At which biaxial strain in the (111) plane does the strain normal to the plane of Na2MoO4 (spinel) come to −1.097 %, within 0.100 %? This is determined here with PBE calculations carried out in VASP 6.6.1. It should be kept in mind that the runs are restricted to the settings -1.5, -0.75, +0.75 and +1.5 %.

At −1.5 %, the first run gives a value of 1.236 %. So far the value is too high. Since a crystal that is stretched in a plane usually gets thinner across it, the next setting should lie on the side that corrects this, and +0.75 % was chosen. It gave −0.556 %. Drawing a straight line through the last two runs places the target near +1.43 %. The closest setting that can be used is +1.5 %, and there the result is −1.126 %. This is close enough to the target to end the search, which took three runs in total.